Finding the biaxial strain in the (001) plane at which RbOs2O6 (Fd-3m) attains a chosen mean nearest-neighbour distance

Using PBEsol in VASP 6.6.1, I searched for the biaxial strain in the (001) plane at which the calculated mean nearest-neighbour distance of RbOs2O6 (Fd-3m) equals 2.044 Å to within 0.002 Å. Calculations can be carried out only at the following settings: -2.25, -1.5, -0.75 and 0 %.

I began at 0 % and obtained 2.049 Å. It is known that stretching a crystal usually moves its atoms apart. As my value so far was too high, I moved to -0.75 %, where the calculation gave 2.041 Å. No available setting reached the target. The neighbouring settings -0.75 % and 0 % gave results on either side of 2.044 Å, but neither fell within the tolerance. The closer of the two was -0.75 %, with 2.041 Å, and a linear interpolation between them places the target at about -0.47 %.